### Tuning the lattice parameter c of NaAuC2N2 (R-3) by varying the pressure

The task is to find the pressure that gives NaAuC2N2 (R-3) a lattice parameter c of 25.739 Å within 0.010 Å. Each run is a PBEsol calculation in Quantum ESPRESSO. Calculations can only be done at 0, 2.5, 5 and 7.5 GPa.

At 2.5 GPa, the first calculation gives 25.717 Å. So far the value is too low. The next setting follows from the fact that pressure usually shortens the lattice parameters, which points to 0 GPa. Its result is 25.744 Å. That meets the target within the tolerance, and the search ends there.